Among 9 crystals that contain scandium, the one with an effective electron mass of 0.666 mₑ, within 0.050 mₑ, was sought by calculating one candidate after another with MS2 in VASP 6.6.1. The calculations start from structures that had already been relaxed with r2SCAN. Known from earlier work, the minimum direct gap of each candidate appears in the table below.

```
candidate	minimum direct gap (eV)
ScSbO3 (R-3)	3.090
YScAlN3 (C2/m)	1.359
ScTaO4 (P2_1/c)	2.816
Ca2ScSbO6 (P4/mmm)	2.056
LaScTaNbO8 (P2)	3.991
YScInN3 (C2/m)	1.322
YScGaN3 (C2/m)	1.275
LaYSc2O6 (P4/mmm)	2.869
YSc2AlO6 (R-3)	4.857
```

Among crystals that contain scandium, a larger minimum direct gap has mostly gone along with a larger effective electron mass in earlier results, which served as a guide in this search.

1. The first calculation, for YScGaN3, gives an effective electron mass of 0.390 mₑ.
2. Being too low, the result leads to YScAlN3, a candidate with a larger minimum direct gap of 1.359 eV. Its calculation gives 0.316 mₑ.
3. Contrary to the rule of thumb, YScAlN3 takes the value further from the target, which shows that the minimum direct gap does not decide everything, and the search continues. To raise the value, the search moves to a larger minimum direct gap and takes Ca2ScSbO6 (2.056 eV), which gives 0.369 mₑ.
4. As the result falls short of the target, ScTaO4, with a larger minimum direct gap of 2.816 eV, is calculated next and gives 0.664 mₑ.

This crystal meets the target within the tolerance and ends the search.